We have 11 crystals that contain titanium. We want one with a density of 5.733 g/cm³, give or take 0.200 g/cm³. Each candidate is calculated separately with revPBE in the unnamed plane-wave code. We already know the mean atomic mass of each candidate. They are shown in the table below.

| candidate | mean atomic mass (u) |
|---|---|
| TiN (rock salt) | 31 |
| LaTiO3 (cubic perovskite) | 47 |
| TiGaO3 (cubic perovskite) | 33 |
| TiO2 (P4_2/mnm) | 27 |
| Ti3W3SiGe2 (P-62m) | 96 |
| Ti3Ni3SiGe2 (P-62m) | 55 |
| TiSi2 (fluorite) | 35 |
| TiW2 (Cmmm) | 139 |
| Ti3Co3SiGe2 (P-62m) | 55 |
| Ti3Mo3SiGe2 (P-62m) | 67 |
| TiInO3 (cubic perovskite) | 42 |

The mean atomic mass is a good guide here. For crystals that contain titanium, earlier results show that a higher mean atomic mass mostly means a higher density. We choose candidates with this in mind.

Let us begin with TiGaO3. Its density is 4.651 g/cm³.

The value lies below the target. The next candidate should have a higher mean atomic mass. LaTiO3 has 47 u, and it gives 6.194 g/cm³.

A straight line through the last two results puts the target at a mean atomic mass of about 43 u. Of the remaining candidates, TiInO3 comes nearest (42 u), and it gives 5.720 g/cm³.

Here we have found the crystal we were looking for. No more candidates need checking.